There are 14 crystals of four elements to choose from. We want one with a Young's modulus of 76 GPa, give or take 10 GPa. We calculate one candidate at a time with MACE-MPA-0 in MACE. We already have the volume per atom for each candidate from earlier calculations. Here they are.

```
candidate,structure,volume per atom (Å³)
ZrNbSiN,R3m,14.8
Mn6PtRuN2,P4/mmm,11.2
Pb4Te2SeS,P4/mmm,32.4
ZrHfTi4N6,Cm,10.5
AlIn3Sb3As,R3m,32.8
Si7GeSnC7,R3m,12.3
GaIn2As2N,P3m1,22.6
HfNbSi2O8,I-4m2,11.0
MnCoRuSi,F-43m,12.2
Sc2GaInO6,P-6m2,12.4
Fe3Ni3AsP2,Pm,11.4
TiSi2GeO8,Pm,9.1
Nb2WCN2,P-6m2,10.7
ZrTiSiGe,Pm,16.9
```

Among crystals of four elements, a larger volume per atom mostly goes with a lower Young's modulus. This is known from earlier results. It guided my choice.

First we calculate Si7GeSnC7. It gives 211 GPa. Since the result is too high, we look for a larger volume per atom. GaIn2As2N has 22.6 Å³. Its result is 70 GPa. This is within the tolerance. So this crystal is the one, found after two runs.